Among 11 crystals of space group Pm-3m that contain selenium, I search for a Young's modulus of 89.97 GPa within 3.00 GPa, using r2SCAN in VASP for one candidate after another.

From earlier calculations, I already have the mean nearest-neighbour distance for every candidate:

```
candidate  mean nearest-neighbour distance (Å)
CaMg3Se4                                 2.804
Pt4SeS3                                  2.541
LaY3Se4                                  2.928
Ca3SnSe4                                 2.983
K3SeF                                    2.759
Pb4Te3Se                                 3.228
Sn3PbSe4                                 3.029
Ca3MgSe4                                 2.922
Pt4Se3S                                  2.599
Ca4SeS3                                  2.882
K8SeS3                                   3.228
```

My choice was guided by earlier results for crystals of space group Pm-3m that contain selenium. In these, a larger mean nearest-neighbour distance mostly comes with a lower Young's modulus.

For Sn3PbSe4, the first candidate, I get 76.54 GPa. The last result falls short, so I turn to Ca3MgSe4, whose mean nearest-neighbour distance of 2.922 Å is smaller. This gives 90.94 GPa. This is the crystal I was looking for.